Which of the crystals that contain gallium has the wanted effective electron mass?

We look for a crystal with an effective electron mass of 0.421 mₑ, within 0.020 mₑ. There are 15 crystals that contain gallium to choose from. Each candidate is calculated on its own, with RPBE in SIESTA. Before these calculations, the structures were relaxed with a different method, PBEsol.

Here is the band gap for each candidate, taken from earlier calculations.

\begin{tabular}{lr}
\hline
candidate & band gap (eV) \\
\hline
Al2Ga5As6P (R3m) & 1.172 \\
GaIn3O6 (R3) & 1.535 \\
AlGa2InO6 (R3) & 2.793 \\
AlGaIn4As6 (Cm) & 0.361 \\
AlGa2In2P5 (R3m) & 1.135 \\
GaInCu2O4 (P-3m1) & 0.557 \\
Al2Ga3InN6 (Cm) & 1.959 \\
AlGa2InS6 (R3) & 1.256 \\
Mg6ScAl2GaO12 (Pm) & 3.345 \\
ScGaBi2O6 (R3) & 3.085 \\
Ga3In2BN6 (P3m1) & 0.836 \\
Sc3Al2GaN6 (C2/m) & 0.808 \\
AlGaInN3 (Cm) & 1.399 \\
ScAl2GaO6 (Cm) & 3.735 \\
Al2GaBiO6 (Pm) & 2.372 \\
\hline
\end{tabular}

Among crystals that contain gallium, the effective electron mass is mostly larger where the band gap is larger. This is known from earlier results. We choose candidates with it in mind.

For AlGa2In2P5, the first candidate, the effective electron mass is 0.126 mₑ.

The result is too low. Next comes a crystal with a larger band gap. We take GaIn3O6 (1.535 eV) and get 0.175 mₑ.

A straight line through the last two results puts the target at a band gap of about 3.543 eV. Of the crystals left, ScAl2GaO6 comes nearest, with 3.735 eV. It gives 0.475 mₑ.

A linear estimate from the last two results gives a band gap of about 3.339 eV. Among the crystals left, Mg6ScAl2GaO12 is nearest, at 3.345 eV. It gives 0.353 mₑ.

After four runs, no crystal was found. The results point to a band gap from 3.345 eV to 3.735 eV. None of the remaining candidates falls in this window. ScAl2GaO6 came closest, at 0.475 mₑ.